Which of 9 crystals of space group C2/c that contain oxygen has a band gap of 1.935 eV, to within 0.070 eV? Candidates are calculated one after another with WC in FLEUR MaX-R8.1. The structural parameters on which these values rest were obtained in an earlier relaxation with PBEsol.

The following table lists the candidates together with their mean atomic mass, which is already known.

| candidate | mean atomic mass (u) |
|---|---|
| LaNbO4 | 49.3 |
| GaAuO3 | 62.9 |
| BiO2 | 80.3 |
| CeSnO4 | 53.8 |
| Cu2PbO2 | 73.3 |
| AlAuO3 | 54.4 |
| Cu2PtO2 | 70.8 |
| SbO2 | 51.3 |
| CeHfO4 | 63.8 |

Among crystals of space group C2/c that contain oxygen, earlier results indicate that a higher mean atomic mass mostly goes with a smaller band gap. The choice of candidates follows this trend. The initial calculation, for SbO2, returns 2.256 eV. That is too high, so the next candidate has a higher mean atomic mass: AlAuO3, at 54.4 u. It gives 1.331 eV. A linear estimate from the two most recent results places the target near a mean atomic mass of 52.4 u. The closest remaining candidate is CeSnO4 (53.8 u), which yields 1.918 eV. The deviation from the target is within the tolerance, which identifies this crystal as the one sought.